Which of 8 crystals that contain potassium has an effective electron mass of 0.19 mₑ, within 0.01 mₑ? To answer this, TASK calculations in GPAW were run for one candidate at a time. Structure relaxation had been done earlier with PBEsol.

Earlier calculations had already given the band gap for every candidate. These values are shown in the table.

```
candidate,structure,band gap (eV)
KLaS2,R-3m,4.0
KInS2,R-3m,3.3
KF,rock salt,10.1
KLiCdTe2,I-4m2,2.8
K3TeF,Pm-3m,5.2
KLiHgTe2,I-4m2,1.5
KLiZnTe2,I-4m2,3.0
KLiMgTe2,I-4m2,3.9
```

Earlier data on crystals that contain potassium linked a larger band gap with a larger effective electron mass in most cases. This relation, limited to crystals that contain potassium, directed the search. The first candidate was KLiMgTe2, with a calculated effective electron mass of 0.37 mₑ. Since the value exceeded the target, KLiHgTe2 was chosen for its smaller band gap of 1.5 eV. Its result was 0.19 mₑ. It matched 0.19 mₑ within the tolerance, which identified it as the crystal looked for. The search took two runs.